Goal for Al2AsP (R-3m): find the biaxial strain in the (0001) plane at which its Fermi velocity reaches 6.809 ×10⁵ m/s, within 0.030 ×10⁵ m/s. We calculate this with PBE in FLEUR MaX-R8.1. The available settings are limited to -1, 0, +1 and +2 %, and the answer must be sought among these.

At +2 % the first run comes out at 6.634 ×10⁵ m/s. Since the first run already used an extreme setting and its value was too low, the search can only move one way. 0 % is next and gives 7.069 ×10⁵ m/s. Going by a linear estimate, about +1.2 %. The nearest setting is +1 %, giving 6.798 ×10⁵ m/s. This falls within the tolerance of the target, and the search ends after three runs.